### Screening crystals that contain phosphorus for a target band gap

This search aims to find which of 16 crystals that contain phosphorus reaches a band gap of 1.64 eV, to within 0.10 eV. The calculations use G0W0@PBEsol in VASP, one crystal after another. All values refer to crystal structures that were relaxed beforehand with LDA. What is known beforehand is the mean atomic mass of each crystal, listed in the table below.

| candidate | structure | mean atomic mass (u) |
|---|---|---|
| BaCdPF | P4/nmm | 75 |
| Li3PSe2S2 | Fmm2 | 34 |
| ScGa2PO7 | Cm | 30 |
| Ga4AsP3 | P-4m2 | 56 |
| Al2GaInP4 | Pm | 45 |
| Al2AsP | P3m1 | 40 |
| GaIn5P6 | Pm | 69 |
| GaP | zinc blende | 50 |
| Li3PS4 | I-42m | 23 |
| CsBa2PI2 | P-6m2 | 115 |
| GaIn2P3 | Imm2 | 65 |
| GaAlP2 | P-4m2 | 40 |
| Ga3SbAsP | Imm2 | 73 |
| Al3SbAsP | Imm2 | 51 |
| GaP | wurtzite | 50 |
| GaIn2P3 | Cm | 65 |

Among crystals that contain phosphorus, the mean atomic mass and the band gap tend to move in opposite directions in earlier results, so a higher mean atomic mass points to a smaller band gap. This helps decide where to look.

For Al2GaInP4, the first crystal tried, the result is 2.02 eV. Since the value is above the target, the search moves to a crystal with a higher mean atomic mass, namely Al3SbAsP (51 u), which gives 1.65 eV. This is within the tolerance of the target value, so this crystal is the answer.